One at a time, 13 crystals of space group Pa-3 are calculated with PBE in GPAW until one shows a volume per atom of 10.262 Å³, within 0.500 Å³. For every candidate the mean atomic mass is already known, as listed below.

| candidate | mean atomic mass (u) |
|---|---|
| AlAs | 51.0 |
| RuS2 | 55.1 |
| MgF2 | 20.8 |
| MnS2 | 39.7 |
| GaAs | 72.3 |
| RuTe2 | 118.8 |
| CuSe2 | 73.8 |
| SrTe2 | 114.3 |
| InAs | 94.9 |
| CoSe2 | 72.3 |
| AgAs2 | 85.9 |
| FeS2 | 40.0 |
| SnSe2O6 | 41.4 |

Earlier results for crystals of space group Pa-3 show that those with a higher mean atomic mass mostly have a larger volume per atom, which guides the choice among these candidates.

1. First comes SrTe2, with a volume per atom of 41.600 Å³.
2. Next, because the value is too high, comes MgF2, whose mean atomic mass of 20.8 u is lower. Its result is 10.485 Å³.

Since this is within the tolerance of the target value, this crystal is the one that was looked for, found after two runs.